The task is to identify which of 13 films that contain aluminium has an electron affinity of 2.273 eV, within 0.080 eV. The electron affinity is calculated for one candidate at a time with PW91 in GPAW 26.7.0. The crystal structures used here had previously been relaxed with PBE.

For each candidate, the band gap is already known from previous calculations and is listed below.

```
candidate             crystal structure                     film  band gap (eV)
GaAlP2(11-20)                      P3m1                    9.7 Å            1.7
Al5Ga5In5As9P6(010)                   –   10 Å, P at the surface            0.8
Sc2AlN3(001)                     I4/mmm                    6.5 Å            0.8
Al2Ga3Sb5(11-20)                      –   9 Å, Sb at the surface            0.8
Al2O3(0001)                        R-3c                    4.4 Å            3.4
Al2GaB3P3N3(10-10)                 P31m                   14.3 Å            1.4
Al4Ga6Sb5P5(11-20)                    –    9 Å, P at the surface            0.5
GaAlN2(100)                      Pca2_1                   13.7 Å            2.1
Al3Ga2As2P3(100)                   Imm2                    7.9 Å            1.3
Al5Ga5In5Sb6As9(010)                  –  10 Å, Sb at the surface            0.3
Al2GaSbAs2(010)                       –  12 Å, Sb at the surface            0.6
AlAs(110)                   zinc blende                    8.1 Å            1.2
AlGaAsN(11-20)                      R3m                    5.3 Å            0.6
```

Earlier results for films that contain aluminium show that those with a larger band gap mostly have a smaller electron affinity. This guides the choice of the next candidate. The initial candidate is Al3Ga2As2P3(100), which gives 4.164 eV. To lower the result, the next crystal has a larger band gap: Al2O3(0001), at 3.4 eV. Its calculation gives 2.256 eV. This crystal matches the target of 2.273 eV within the tolerance. The search ends after two runs.